Goal: find which of 8 crystals that contain boron has a minimum direct gap of 2.31 eV, within 0.09 eV. We calculate the minimum direct gap one candidate at a time with LDA in FLEUR MaX-R8.1. Before these calculations, another method, rVV10, relaxes the crystal structures. Known beforehand for all candidates, the mean atomic mass is:

```
candidate         mean atomic mass (u)
BN (R3m)                          12.4
AlBN2 (P-6m2)                     16.5
BN (Fmm2)                         12.4
BP (P-6m2)                        20.9
BN (rock salt)                    12.4
BN (P-6m2)                        12.4
BP (zinc blende)                  20.9
BN (P6_3/mmc)                     12.4
```

Earlier results for crystals that contain boron show that those with a higher mean atomic mass mostly have a smaller minimum direct gap. This guides the choice of candidates.

1. BN (P6_3/mmc) goes first, with a minimum direct gap of 3.48 eV.
2. Too high. We pick AlBN2 with a higher mean atomic mass of 16.5 u and obtain 2.29 eV.

This crystal is the one the search looks for, so it stops here.